The aim here is to identify, among 15 crystals that contain barium, a crystal whose volume per atom equals 13.745 Å³ within 0.200 Å³. Candidates are calculated one after another with PBE+U in SIESTA.

The table below gives the mean atomic mass of every candidate, which is known in advance.

```
candidate	structure	mean atomic mass (u)
Ba2TiSnO6	Amm2	53.72
BaZr2PbO6	Pmm2	62.30
Ba3Ti2SnO9	Cmmm	51.36
Ba3TiO5	I4/mcm	59.98
Ba2TiPbO6	P4mm	62.57
Ba3Zr2SnO9	Cmmm	57.14
BaSrTiSnO6	I-4	48.75
BaTi2SnO6	Fm-3m	44.78
Ba3ZrTiSnO9	Amm2	54.25
Ba2TiSnO6	Fm-3m	53.72
BaSrMnSnO6	P3m1	49.46
Ba2HfTiO6	P4mm	59.70
BaSrSnPbO6	P3m1	64.69
BaSrZr2O6	Amm2	50.34
Ba2ZrTiO6	P4mm	50.97
```

The choice is guided by a trend in earlier results for crystals that contain barium: those with a higher mean atomic mass mostly show a larger volume per atom. The first calculation, for Ba2HfTiO6, gives a volume per atom of 14.157 Å³. Since the value exceeds the target, the next candidate should have a lower mean atomic mass. The choice falls on Ba3Zr2SnO9 (57.14 u), which gives 15.077 Å³. Against the expected tendency, Ba3Zr2SnO9 lies further from the target than before. The mean atomic mass evidently does not determine the outcome on its own, and the search proceeds. Since the value exceeds the target, the next candidate should have a lower mean atomic mass. The choice falls on Ba2ZrTiO6 (50.97 u), which gives 14.320 Å³. On a linear estimate, the target should be met at a mean atomic mass near 46.28 u. BaTi2SnO6, with a mean atomic mass of 44.78 u, is the nearest of the remaining crystals and gives 12.939 Å³. A linear estimate from the last two results suggests a mean atomic mass of roughly 48.39 u. Among the candidates left, BaSrTiSnO6 (48.75 u) is nearest, and its calculation yields 13.629 Å³. This identifies the crystal sought, and the search concludes after five runs.